### Finding the share of Li replaced by Na that gives LiGe2N3 (Cmc2_1) a target lattice parameter c

The study seeks the share of Li replaced by Na at which LiGe2N3 (Cmc2_1) has a lattice parameter c of 5.1426 Å, within 0.0040 Å. We run PBE in CP2K to find it. Runs are available at 0, 25, 50 and 100 % and at no other setting.

A first calculation at 50 % gives 5.1509 Å.

This is too high, and one run does not show which way to go, so we try 25 % next. It gives 5.1305 Å.

The search ends without a suitable setting. The target of 5.1426 Å lies between the results for 25 % and 50 %, which are neighbours, but neither falls within the tolerance. The closest is 50 %, with 5.1509 Å, and a straight line between the two results reaches the target at about 40 %.